## Screening of crystals that contain gallium for a given elastic constant C12

This search aims to identify, among 9 crystals that contain gallium, one whose elastic constant C12 equals 51.5 GPa within 5.0 GPa. The elastic constant C12 of each candidate is computed individually with SevenNet-l3i5 in SevenNet. Values of the formation energy from earlier calculations are available for all candidates and are collected below.

| candidate | formation energy (eV/atom) |
|---|---|
| ZnGa2PbO6 (P-6m2) | -1.075 |
| AlGaIn2O6 (P-6m2) | -1.994 |
| AlGaAu2O4 (P-3m1) | -1.527 |
| ScGa3O6 (R3) | -2.225 |
| Al2GaSbAs2 (I-4m2) | -0.319 |
| AlGa2As3 (P3m1) | -0.401 |
| AlGaIn2S6 (P-6m2) | -0.592 |
| GaW4Se8 (F-43m) | -0.442 |
| Ga5InAs6 (P31m) | -0.317 |

Earlier results show a trend for crystals that contain gallium: those with a higher formation energy mostly have a lower elastic constant C12. Candidates are chosen with this in mind.

The first candidate is Al2GaSbAs2, with a calculated elastic constant C12 of 33.4 GPa. To bring the result up, a candidate with a lower formation energy is needed. The next calculation is for AlGa2As3, with a formation energy of -0.401 eV/atom, and gives 41.8 GPa. Since the value falls short of the target, the next candidate should have a lower formation energy. The calculation for GaW4Se8, whose formation energy is -0.442 eV/atom, gives 63.2 GPa. The search was closed after three runs. The range in which the sought formation energy should lie, -0.442 eV/atom to -0.401 eV/atom, was inferred from the accumulated results and the guiding rule. No untried candidate falls within it. The closest result was 41.8 GPa, obtained for AlGa2As3.